# On the density of crystals that contain carbon and the search for a target value

The aim is to find, among 12 crystals that contain carbon, a crystal whose density equals 11.078 g/cm³ to within 0.300 g/cm³. Candidates are evaluated successively by PBE calculations with CP2K. The mean atomic mass of each candidate, already known, is listed below.

| candidate | structure | mean atomic mass (u) |
|---|---|---|
| Mo6C5 | C2/m | 57.80 |
| Si3GeC | Cm | 33.78 |
| Hf2CN | R3m | 95.75 |
| GePb5C2 | R3m | 141.58 |
| Ta2NbCN2 | Amm2 | 82.47 |
| TaNbC2 | P-3m1 | 74.47 |
| Hf2Ta3C5 | R-3m | 95.99 |
| BaC2 | I4/mmm | 53.78 |
| HfTaNbC3 | I4mm | 81.40 |
| WSiC2 | P-4m2 | 58.99 |
| Si4Ge2SnC3 | R3m | 41.23 |
| Cr2AlC | P6_3/mmc | 35.75 |

For crystals that contain carbon, prior data suggest that the mean atomic mass and the density rise together: a higher mean atomic mass mostly coincides with a higher density. This relation is used to guide the search.

Calculation of the density of Mo6C5, the first candidate, gives 8.371 g/cm³.

This result is too low, so a crystal with a higher mean atomic mass is chosen next: HfTaNbC3, with a mean atomic mass of 81.40 u. It gives 11.651 g/cm³.

A straight line through the last two results places the target at a mean atomic mass of about 77.28 u. Among the remaining candidates, TaNbC2 (74.47 u) comes closest and gives 10.427 g/cm³.

The search thus closes without a result. Within the framework of the guiding rule, the results indicate that the wanted crystal should have a mean atomic mass from 74.47 u to 81.40 u, a range that contains none of the untried candidates. The closest result, obtained for HfTaNbC3, was 11.651 g/cm³.